Selection of a crystal with a target band gap from crystals that contain gallium

A band gap of 0.938 eV, within 0.100 eV, is the target of this search among 10 crystals that contain gallium. For each candidate, the band gap is obtained from a separate HSE06 calculation in the unnamed code. Earlier calculations provide the volume per atom for each candidate. These values are collected below.

| candidate | structure | volume per atom (Å³) |
|---|---|---|
| GaP | rock salt | 16.718 |
| GaAlAs2 | P3m1 | 22.940 |
| GaAlSb2 | P3m1 | 29.134 |
| GaSb | rock salt | 23.573 |
| GaAs | rock salt | 18.924 |
| ScGaB2O6 | R-3 | 9.279 |
| Ga4Bi3Sb | P-43m | 31.238 |
| ScAlGa2O6 | C2/m | 10.107 |
| GaAlP2 | P3m1 | 20.470 |
| Ga2BiSb | P-4m2 | 30.445 |

In earlier results for crystals that contain gallium, the band gap is mostly smaller when the volume per atom is larger. The selection of candidates is based on this.

1. The calculation of Ga2BiSb is carried out first and gives 0.000 eV.
2. The last result falls short of the target. A candidate with a smaller volume per atom is therefore calculated: GaAlSb2 (29.134 Å³), which yields 0.888 eV.

With this result inside the tolerance, the crystal is identified as the one sought, after two runs.